We look for a crystal among 10 crystals that contain hydrogen whose Drude plasma energy is 5.38 eV, to within 0.10 eV. Each candidate is calculated in turn, using PBE in VASP 6.6.1. Earlier calculations give the volume per atom for every candidate. The following table lists them.

```
candidate         volume per atom (Å³)
HfH2 (I4/mmm)                      8.7
ScH2 (fluorite)                    9.1
TiH2 (I4/mmm)                      7.2
CrH2 (fluorite)                    5.8
Na2PdH2 (I4/mmm)                  14.6
MoH2 (fluorite)                    7.2
VH2 (fluorite)                     6.2
ZrH2 (I4/mmm)                      9.2
Li2PdH2 (I4/mmm)                  10.0
TiH2 (fluorite)                    7.2
```

Earlier results indicate a rule for crystals that contain hydrogen. Those with a larger volume per atom mostly show a lower Drude plasma energy. The search relies on this rule. The first candidate is HfH2. Its Drude plasma energy comes out as 3.95 eV. The target is higher than this result. A candidate with a smaller volume per atom is therefore chosen. VH2, at 6.2 Å³, gives 4.98 eV. Too low, so we move to a smaller volume per atom. The candidate is CrH2, at 5.8 Å³. The calculation yields 5.34 eV. CrH2 gives 5.34 eV, which meets the target. Three runs were made in all.